Which of these 12 crystals that contain platinum comes to a transverse speed of sound of 2.05 km/s, within 0.03 km/s? Each is calculated in turn with MACE-MPA-0 using MACE. For every candidate, the mean atomic mass is known in advance:

| candidate | structure | mean atomic mass (u) |
|---|---|---|
| Co5NiPt2 | Immm | 92.9 |
| Fe5Co3Pt2 | P4/mmm | 84.6 |
| Co4PtRu2Si2Ge2 | P3m1 | 75.9 |
| NiCu2Pt | R-3m | 95.2 |
| CuPt3 | Cu3Au type | 162.2 |
| Sr3CaPtO6 | R-3c | 54.0 |
| Pt5RuSiGe2 | Pm | 138.9 |
| VPtSi | half-Heusler | 91.4 |
| FeNi2Pt | Pm | 92.1 |
| Co2NiPt5Si8 | Cm | 86.0 |
| NiPtSi | Pm | 94.0 |
| Ti2FePt3 | R-3m | 122.8 |

Earlier results for crystals that contain platinum show that those with a higher mean atomic mass mostly have a lower transverse speed of sound. This guides the choice among the candidates.

The first candidate is Ti2FePt3, with a transverse speed of sound of 2.64 km/s. Too high. The next candidate should have a higher mean atomic mass, so we take CuPt3 (162.2 u). Its result is 2.03 km/s. That settles the search: this crystal is the one wanted.